Task: find the strain along [010] under uniaxial stress at which TaNbMo3 (Cm) has a volume per atom of 16.383 Å³ (tolerance 0.010 Å³). Method: rev-vdW-DF2, in CP2K. Given: calculations can be carried out at -2, -1, 0, +1 and +2 % and at no intermediate or further setting.

Starting at 0 %: 16.423 Å³.

It is known that stretching a crystal usually gives it more volume. With the value too high, the search moves to −2 %, which gives 16.274 Å³.

Estimate (straight line, last two runs): −0.5 %. Available setting closest to it: −1 %, with 16.349 Å³.

Between −1 % and 0 % there is no further setting, and the target of 16.383 Å³ lies between their results. Neither result is within the tolerance. The best available is −1 %, which gives 16.349 Å³. Interpolating linearly gives an estimate of about −0.5 % for the target.